**Dependence of the in-plane stress of Cd2SnPb2Te5 (R3m) on the biaxial strain in the (0001) plane**

The question here is which biaxial strain in the (0001) plane gives Cd2SnPb2Te5 (R3m) an in-plane stress of 0.730 GPa, within 0.080 GPa. It is answered by a series of PET-OMat-S calculations in UPET. Calculations are available only at the settings -1.5, -0.75, +0.75 and +1.5 %.

The search begins at -0.75 %, where the result is -0.393 GPa. It is established that more stretching needs more tensile stress. Since the value so far is too low, the search moved to +0.75 %, where the calculation gave 0.384 GPa.

A straight line fitted to the previous two runs crosses the target at about +1.42 %. The next calculation uses the closest available setting, +1.5 %, and yields 0.774 GPa. The result falls within the tolerance, which ends the search after three runs.